This part of the data set asks at which biaxial strain in the (001) plane the in-plane stress of YNiBi (half-Heusler) reaches -6.567 GPa, within 0.600 GPa. The answer comes from calculations with revPBE in SIESTA 5.4.2. The data set contains runs for -3, -1.5, +1.5 and +3 %, and for no other settings.

At -1.5 %, the first calculation gives -3.096 GPa.

The value so far is too high. Since more stretching needs more tensile stress, the next run uses -3 %, which gives -6.638 GPa.

This meets the target of -6.567 GPa within the tolerance. The search took two runs in total.

If one interpolates between the runs, a value of exactly -6.567 GPa corresponds to about -2.97 %.